Among 16 films that contain indium, one with an ionisation energy of 7.75 eV within 0.10 eV is sought. Candidates are calculated one after the other with HSE06@PBE using GPAW. The crystal structures used in these calculations had previously been relaxed with LDA.

Previous calculations have established the band gap of each candidate. The table below presents these values.

\begin{tabular}{lrrr}
\hline
candidate & crystal structure & film & band gap (eV) \\
\hline
AlIn2As2P(010) & Cm & 8.2 Å & 1.933 \\
In2S3(0001) & R-3c & 5.8 Å & 2.362 \\
GaInO3(10-10) & P6\_3/mmc & 8.6 Å & 2.863 \\
In3AsP2(11-20) & P3m1 & 4.2 Å & 2.279 \\
Y2Ga5In3N10(11-20) & – & 8 Å, Y at the surface & 2.300 \\
Al2Ga2In2As5P(11-20) & – & 8 Å, P at the surface & 1.737 \\
InP(10-10) & wurtzite & 3.6 Å & 2.530 \\
Ga3InO6(100) & – & 12 Å, In at the surface & 3.869 \\
AlGaInAs3(11-20) & P3m1 & 4.1 Å & 2.321 \\
GaIn2AsP2(010) & Imm2 & 12.2 Å & 1.687 \\
Al3InO6(0001) & – & 9 Å, In at the surface & 3.525 \\
AlGa2In2As5(010) & Cm & 6.1 Å & 0.848 \\
Al2In2As3P(010) & Cm & 10.2 Å & 1.453 \\
Ga2InAs3(100) & Imm2 & 4.1 Å & 2.166 \\
In2Si2O7(110) & C2/m & 15.4 Å & 4.421 \\
In2O3(0001) & R-3c & 7.2 Å & 3.153 \\
\hline
\end{tabular}

Among films that contain indium, a larger band gap has generally been found to accompany a higher ionisation energy in earlier results. The selection of candidates is guided accordingly.

For InP(10-10), the first crystal considered, the ionisation energy comes out as 5.66 eV. This value is too low, so a crystal with a larger band gap is considered next: In2Si2O7(110), whose band gap is 4.421 eV. It gives 8.65 eV. Linear estimation from the two latest results indicates a band gap of about 3.852 eV. Of those remaining, Ga3InO6(100) (3.869 eV) is the nearest, and it gives 7.77 eV. This crystal is therefore the one that was sought, and the search ends after three runs.